Matching a chosen density within a set of crystals of two elements

We want to find, among 11 crystals of two elements, one with a density of 4.1 g/cm³ give or take 0.1 g/cm³. Each candidate is calculated in turn using the unnamed code with PBE.

We already have the mean atomic mass of all candidates. Here it is:

```
candidate    structure  mean atomic mass (u)
Sn2Se           P6/mmm                 105.5
PbO2              R-3m                  79.7
TiIn4           I4/mmm                 101.4
Hf3Br2            Cmmm                 139.1
YSe3            I4/mmm                  81.5
AlNi         rock salt                  42.8
BAs             I4_1md                  42.9
YB                R-3m                  49.9
GeSn2             Fmmm                 103.3
Cs2Ta      cubic Laves                 148.9
MgO               P3m1                  20.2
```

Among crystals of two elements, a higher mean atomic mass has mostly gone with a higher density in earlier results, and the search uses this to choose candidates.

We start with MgO, which gives 2.7 g/cm³.

The result is below the target. Next is YB, whose mean atomic mass is higher at 49.9 u, and it comes out at 4.3 g/cm³.

The last two results, joined by a straight line, point to a mean atomic mass near 46.2 u. Running BAs, whose mean atomic mass of 42.9 u is the nearest among those left, gives 4.1 g/cm³.

Since the value is within the tolerance, this is the crystal the search was meant to find.